Worked solution: matching the volume per atom of ZnSnO3 (P2/c) by choice of biaxial strain in the (001) plane

I search for the biaxial strain in the (001) plane at which the volume per atom of ZnSnO3 (P2/c) comes to 11.114 Å³, accepting a deviation of 0.020 Å³. Each run is an r2SCAN calculation in the unnamed code. I can only carry out calculations at -3, -2, -1 and 0 % and at no other setting.

I start at -2 %, which gives 10.812 Å³.
0 % is the next setting I try, because the value is too low and stretching a crystal usually gives it more volume. It yields 11.118 Å³.
I am now within the tolerance of the target and stop after two runs.
Interpolation between the runs places exactly 11.114 Å³ near -0.03 %.